Tuning the density of Ba2TiPbO6 (Amm2) by biaxial strain in the (001) plane

At which biaxial strain in the (001) plane does Ba2TiPbO6 (Amm2) reach a density of 6.54 g/cm³, within 0.02 g/cm³? We answer this with SevenNet-0 calculations in SevenNet. We can run at -1.5, 0, +1.5 and +3 % only.

At 0 %, the first result is 6.79 g/cm³.

Next comes +3 %, chosen because stretching a crystal usually lowers its density and the value so far is too high. This run gives 6.53 g/cm³.

The target of 6.54 g/cm³ is thus met within the tolerance after two runs.